Which of 13 yttrium-doped crystals reaches a change in volume per atom of 1.611 % within 0.200 %? We answer this by calculating each candidate in turn with PBE in GPAW.

The following table collects the distance to the site's neighbours of the candidates, taken from earlier calculations.

| candidate | crystal structure | defect | mean distance to neighbours (Å) |
|---|---|---|---|
| BaPt2S3 | P4_12_12 | Y-doped, cell of 24 atoms | 3.3659 |
| LaCu5 | P6/mmm | Y-doped, cell of 36 atoms | 3.1702 |
| CaCdF4 | P4/mmm | Y-doped, cell of 24 atoms | 2.2831 |
| LiSc2Ga2 | P4/mbm | Y-doped, cell of 30 atoms | 3.2772 |
| BaTi2As2O | P4/mmm | Y-doped, cell of 24 atoms | 3.7809 |
| SrCaF4 | P4/mmm | Y-doped, cell of 24 atoms | 2.3557 |
| CaH2 | Pnma | Y-doped, cell of 24 atoms | 2.2845 |
| BaSrZn2Ge2 | P-6m2 | Y-doped, cell of 24 atoms | 3.4133 |
| SrAl4 | I4/mmm | Y-doped, cell of 25 atoms | 3.4578 |
| CaF2 | fluorite | Y-doped, cell of 24 atoms | 2.3513 |
| BaCaSi4 | P2/m | Y-doped, cell of 24 atoms | 3.0834 |
| La2O3 | P-3m1 | Y-doped, cell of 30 atoms | 2.4482 |
| La4Bi3 | I-43d | Y-doped, cell of 28 atoms | 3.5057 |

Among yttrium-doped crystals, a larger distance to the site's neighbours mostly goes with a smaller change in volume per atom, according to earlier results. The search uses this to pick the next candidate.

The search starts with Y-doped La4Bi3 and yields -0.942 %.

Too low. The next candidate, Y-doped BaCaSi4, has a smaller distance to the site's neighbours (3.0834 Å) and yields -3.731 %.

Y-doped BaCaSi4 breaks the rule of thumb, since its result moves away from the target. Other factors besides the distance to the site's neighbours matter, so the search continues. Since the value lies below the target, we choose a smaller distance to the site's neighbours and calculate Y-doped CaCdF4 (2.2831 Å), which gives 3.556 %.

A linear estimate from the last two results suggests a distance to the site's neighbours of about 2.4967 Å. Among those left, Y-doped La2O3 is closest with 2.4482 Å. Its result is -1.500 %.

From a linear estimate, the target lies at a distance to the site's neighbours of about 2.3466 Å. Among the candidates left, Y-doped CaF2 is closest with 2.3513 Å, giving 1.507 %.

That matches the target of 1.611 %, and the search stops after five runs.